**Which biaxial strain in the (001) plane gives SiGe (zinc blende) the wanted density**

This search finds the biaxial strain in the (001) plane that gives SiGe (zinc blende) a density of 3.940 g/cm³, within 0.008 g/cm³. Each run is a PBEsol calculation in VASP. The accessible settings are limited to -1.6, -0.8, 0, +0.8 and +1.6 %.

Starting at +0.8 %, the value is 3.899 g/cm³. It is known that stretching a crystal usually lowers its density. The value so far is too low, so the search continues with −0.8 %, which yields 3.977 g/cm³. A straight line through the last two runs reaches the target at about −0.04 %. The nearest available setting, 0 %, gives 3.937 g/cm³. The value falls within the tolerance, and no further runs are needed.